# Picking a crystal from point defects in crystals that contain scandium by its maximum gap near the Fermi level

This page records a search among 14 point defects in crystals that contain scandium for a maximum gap near the Fermi level of 0.46 eV (tolerance 0.10 eV). Calculations were done one by one with r2SCAN in VASP.

Earlier calculations already give the distance to the site's neighbours for all candidates. Here they are:

```
candidate   crystal structure                      defect  mean distance to neighbours (Å)
Y2Sc2InN5                 R3m  Pb-doped, cell of 40 atoms                            2.361
ScAl2Ga3N6                 Cm                     8.33% C                            2.030
Sc3AlN4                  R-3m  Si-doped, cell of 32 atoms                            2.037
Sc5InN6                  P2/m  Al-doped, cell of 24 atoms                            2.174
YSc5N6                   Pmmm  Pb-doped, cell of 24 atoms                            2.365
ScGaN2                   P3m1  Si-doped, cell of 36 atoms                            1.800
ScAl2BiO6                  R3  Sn-doped, cell of 40 atoms                            2.269
Sc3GaN4                  R-3m   S-doped, cell of 32 atoms                            2.391
YSc2In2N5                 R3m                    16.7% Zr                            2.261
Sc2Ti2O7                 C2/m                    16.7% Mg                            2.140
Sc5GaN6                 P-3m1  Ti-doped, cell of 48 atoms                            2.167
Sc5AlN6                  P2/m   S-doped, cell of 24 atoms                            2.404
ScAlO3                    R32  Ga-doped, cell of 40 atoms                            2.018
BaScGeH                 P-6m2  Sr-doped, cell of 32 atoms                            2.634
```

I chose the next candidate using a trend from earlier results for point defects in crystals that contain scandium: where the distance to the site's neighbours is larger, the maximum gap near the Fermi level is mostly smaller. I began with Al-doped Sc5InN6 and got 1.14 eV. That is too high, so next is a crystal with a larger distance to the site's neighbours: Sn-doped ScAl2BiO6, with 2.269 Å. It gives 1.51 eV. Sn-doped ScAl2BiO6 broke the rule of thumb, moving away from the target, so distance to the site's neighbours is only a rough guide. The search continued. To bring the value down I chose S-doped Sc5AlN6, with a larger distance to the site's neighbours (2.404 Å). It gives 0.51 eV. This is the crystal I was looking for, so the search ends here.